We sought the pressure at which the lattice parameter a of MgSe (rock salt) reaches 5.3856 Å, within 0.0070 Å, using r2SCAN calculations in VASP 6.6.1. Runs can be carried out only at 0, 1.5, 3, 4.5 and 6 GPa, with no intermediate settings.

Starting at 0 GPa, we obtain 5.4634 Å.

With the current value too high, the choice of the next setting follows from the fact that pressure usually shortens the lattice parameters. Accordingly, 3 GPa is calculated next and yields 5.3891 Å.

The value is within the tolerance, which ends the search.